Calculations at the PBE level in the unnamed plane-wave code were used to locate the pressure at which Fe (bcc) attains a shortest interatomic distance of 2.436 Å, to within 0.004 Å. Runs can be carried out only at -2, -1, 0, 0.9, 2.1, 4.5, 9, 15, 22.5 and 30 GPa, with no intermediate settings.

We began at 0 GPa, which yields 2.452 Å. So far the value is too high. It is known that pressure usually brings the atoms closer together, and the search therefore continues with 4.5 GPa, for which we obtain 2.434 Å. This value is within the tolerance, so the search ends after two runs.